Using SevenNet-l3i5 in SevenNet 0.13.0, we search for the biaxial strain in the (110) plane at which the volume per atom of ZnCuS2 (P-4m2) equals 18.78 Å³ within 0.01 Å³. Calculations can be run at -1, 0, +1 and +2 % and at no other settings.

Starting at 0 % gives 18.87 Å³. So far the result is too high, and stretching a crystal usually gives it more volume. The search therefore moves to −1 %, giving 18.78 Å³. This is within tolerance of the target, so the search ends.